We are looking among 14 crystals of space group R32 for one with a band gap of 5.631 eV, give or take 0.200 eV. Each candidate is calculated separately with PBEsol in Quantum ESPRESSO 7.5. We used structures already relaxed with PBE and did not relax them again.

The mean atomic mass of each candidate is already known and listed here.

<table>
<tr><th>candidate</th><th>mean atomic mass (u)</th></tr>
<tr><td>SrZrAl2O6</td><td>33</td></tr>
<tr><td>LaGa3B4O12</td><td>29</td></tr>
<tr><td>MgZrAl2O6</td><td>27</td></tr>
<tr><td>BaZrAl2O6</td><td>38</td></tr>
<tr><td>CaSc2NbO6</td><td>32</td></tr>
<tr><td>SrSc2NbO6</td><td>37</td></tr>
<tr><td>LaIn3B4O12</td><td>36</td></tr>
<tr><td>ScAlO3</td><td>24</td></tr>
<tr><td>GeO2</td><td>35</td></tr>
<tr><td>CrFeO3</td><td>31</td></tr>
<tr><td>SiO2</td><td>20</td></tr>
<tr><td>Mn2FeTe3</td><td>91</td></tr>
<tr><td>Ag3SI</td><td>97</td></tr>
<tr><td>GaInO3</td><td>47</td></tr>
</table>

For crystals of space group R32, earlier results point to a pattern: when the mean atomic mass is higher, the band gap is mostly smaller. We choose candidates with that in mind.

1. For SrZrAl2O6, the first candidate, the band gap is 3.474 eV.
2. Below the target, so a lower mean atomic mass is next: SiO2 with 20 u. Result: 5.599 eV.

The search stops with this crystal, since it is the one we were looking for.